Which of the crystals of space group Pmn2_1 has the wanted mean nearest-neighbour distance

I wanted one of 12 crystals of space group Pmn2_1 with a mean nearest-neighbour distance of 2.491 Å, within 0.020 Å. The candidates were calculated one by one with r2SCAN in VASP.

The mean atomic mass is already known for every candidate:

<table>
<tr><th>candidate</th><th>mean atomic mass (u)</th></tr>
<tr><td>MgCu2SiSe4</td><td>62</td></tr>
<tr><td>Cu2HgSiTe4</td><td>108</td></tr>
<tr><td>Li2CdGeS4</td><td>41</td></tr>
<tr><td>HfNiGe2</td><td>96</td></tr>
<tr><td>PdRuSi2</td><td>66</td></tr>
<tr><td>ZrHfO4</td><td>56</td></tr>
<tr><td>Zn2SeS</td><td>60</td></tr>
<tr><td>TiCoSiGe</td><td>52</td></tr>
<tr><td>Mg3Zn3Se4S2</td><td>54</td></tr>
<tr><td>Mo2SiC</td><td>58</td></tr>
<tr><td>CdSeO4</td><td>43</td></tr>
<tr><td>Ga2SbAs</td><td>84</td></tr>
</table>

Earlier results for crystals of space group Pmn2_1 show that a higher mean atomic mass mostly goes with a larger mean nearest-neighbour distance, so that's a useful guide for picking the next candidate.

1. Li2CdGeS4 comes first, at 2.303 Å.
2. The value falls short, so the search moves to a higher mean atomic mass. Mo2SiC, with 58 u, comes out at 2.182 Å.
3. Mo2SiC went in the opposite direction to what the mean atomic mass suggested, so the mean atomic mass is only a rough guide. Since the result is below the target, I picked a crystal with a higher mean atomic mass, Ga2SbAs with 84 u, and got 2.499 Å.

This one meets the target of 2.491 Å, so the search ends here after three runs.